## Minimum direct gap as a selection criterion for crystals of three elements

From a set of 13 crystals of three elements, a crystal with a minimum direct gap of 3.2 eV is sought, with a tolerance of 0.1 eV. The minimum direct gap is computed for one candidate at a time using PBE0 in VASP 6.6.1. The atomic positions and cell parameters were fixed at the result of a preceding relaxation with PBE. For all candidates, the mean atomic mass is available in advance. The values are as follows.

| candidate | mean atomic mass (u) |
|---|---|
| K2Ge2Se5 (P2_1/m) | 68.7 |
| Sc2TeO2 (I4/mmm) | 49.9 |
| ScInO3 (P3m1) | 41.6 |
| GaInO3 (R3c) | 46.5 |
| TiGe3O8 (C2/m) | 32.8 |
| SrTiO3 (P6_3/mmc) | 36.7 |
| BaMg2Bi2 (P-3m1) | 120.8 |
| InHF2 (P4/mmm) | 38.5 |
| CdSn2O5 (Cmcm) | 53.7 |
| HfSiO4 (P-42_1m) | 45.1 |
| HfSiO4 (P2_1/c) | 45.1 |
| TiSi2O6 (C2) | 22.2 |
| Al3As2P (I-4m2) | 43.6 |

Among crystals of three elements, a higher mean atomic mass has mostly been found together with a smaller minimum direct gap in earlier results, and the search is directed accordingly.

The first calculation is carried out for GaInO3 and yields a minimum direct gap of 3.8 eV. This is too high, so a crystal with a higher mean atomic mass is chosen next: CdSn2O5, with a mean atomic mass of 53.7 u. It gives 2.6 eV. From the last two results, a linear estimate indicates a mean atomic mass of approximately 50.1 u. The next candidate is therefore Sc2TeO2 (49.9 u), with the result 3.2 eV. This crystal meets the criterion, and no further candidates need to be examined.